Calculations with r2SCAN in the unnamed code were used to find which of 13 crystals that contain palladium has a mean nearest-neighbour distance of 2.450 Å, within 0.020 Å. We calculated one candidate at a time.

Each candidate is listed below with its known mean atomic mass.

```
candidate    structure  mean atomic mass (u)
Ni2Pd2SiGe       P-6m2                    72
MgPd3           I4/mmm                    86
Ti2Pd           I4/mmm                    67
K2PdCl4         P4/mmm                    47
Pd2PtRuSi8        Pmm2                    61
HfPdO3             R-3                    67
MnInPd2        Heusler                    96
Pd2B            I4/mcm                    75
Al2Pd9Ge        P4/mmm                    90
TaPd3           I4/mmm                   125
FePd3       Cu3Au type                    94
VPdSiGe             Pm                    65
PdPt3Te7Se          P1                   139
```

Earlier results for crystals that contain palladium show that those with a higher mean atomic mass mostly have a larger mean nearest-neighbour distance. This trend guides the choice of candidates.

1. We started with PdPt3Te7Se, which gave 2.691 Å.
2. Since the value was above the target, we chose a crystal with a lower mean atomic mass. The choice was MnInPd2, at 96 u, which gave 2.761 Å.
3. The value for MnInPd2 moved away from the target, which the rule of thumb did not predict. Other factors besides the mean atomic mass are involved. With the result above the target, we turned to Pd2PtRuSi8, whose mean atomic mass of 61 u is lower. It yielded 2.441 Å.

It is therefore the crystal that was looked for. The search required three runs.